Our search covers 12 films that contain manganese. The target is a net spin moment per atom of 0.668 μB with a tolerance of 0.040 μB. Each step is one calculation with LDA in SIESTA 5.4.2. A different method, PBEsol, was used to relax the structures first. Earlier calculations provide a useful starting point. The table lists the density of states near the Fermi level of every candidate.

| candidate | crystal structure | film | DOS within 0.2 eV of the Fermi level (states/eV per atom) |
|---|---|---|---|
| Mn2AlW(110) | Heusler | 8.3 Å | 0.885 |
| Mn2Al3B10(10-11) | – | 10 Å, Mn at the surface | 0.341 |
| Mn2Ga5(100) | P4/mbm | 8.7 Å | 0.501 |
| MnFeNi2(110) | Pmmm | 6.0 Å | 1.319 |
| MnZn2Au(110) | P4/mmm | 5.9 Å | 0.631 |
| MnCoNiPt(110) | Pmm2 | 8.5 Å | 1.288 |
| TaMn2Al(110) | Heusler | 8.4 Å | 1.003 |
| MnPdTe2(10-10) | P-3m1 | 10.7 Å | 0.557 |
| Mn3Sn(0001) | P6_3/mmc | 6.4 Å | 1.550 |
| MnSi(001) | P2_13 | 8.9 Å | 0.655 |
| MnGaFeAs(001) | P2_1 | 14.0 Å | 0.884 |
| MnNiSb(110) | half-Heusler | 4.1 Å | 0.623 |

For films that contain manganese, earlier results suggest a pattern. Where the density of states near the Fermi level is higher, the net spin moment per atom is mostly larger as well. We let this guide the search. The first candidate is MnPdTe2(10-10), which gives 0.884 μB. That is too high, so next we pick a crystal with a lower density of states near the Fermi level: Mn2Al3B10(10-11), at 0.341 states/eV per atom. It gives 0.390 μB. A linear estimate from the last two results points to a density of states near the Fermi level of about 0.463 states/eV per atom. Among the remaining crystals, Mn2Ga5(100) is closest at 0.501 states/eV per atom, and it yields 0.660 μB. That is close enough to 0.668 μB, and the search ends with this crystal.